Which of these 12 crystals that contain tungsten has a formation energy of −0.457 eV/atom, within 0.030 eV/atom? We calculate the formation energy one candidate at a time, using r2SCAN+D3(BJ) in VASP.

Earlier runs already give the volume per atom for all candidates. See the table.

```
candidate  structure  volume per atom (Å³)
WMoP2I2       Pmc2_1                  22.5
W2TeSe3         P3m1                  21.7
HfWSe3S         P3m1                  21.9
VWMo2Te8          Pm                  25.0
WMoTeS3           Pm                  20.0
NbW3Te8           Pm                  25.7
HfWS4          P-3m1                  19.8
NbWSe4         P-3m1                  21.3
W2SeS3        P2_1/m                  18.7
WMo3S8          Pmm2                  17.9
WS2              R3m                  18.0
W3MoS12           P4                  23.8
```

Earlier results on crystals that contain tungsten are used here. In that group, the formation energy is mostly higher where the volume per atom is larger. Run 1 is HfWS4. The formation energy comes out at −1.230 eV/atom. Too low, so we look for a larger volume per atom. VWMo2Te8 has 25.0 Å³. It gives −0.260 eV/atom. By a straight line through the last two results, the target lies near 23.9 Å³ in volume per atom. W3MoS12 is closest at 23.8 Å³. It gives −0.473 eV/atom. This crystal fits the target −0.457 eV/atom. The search ends here, after three runs.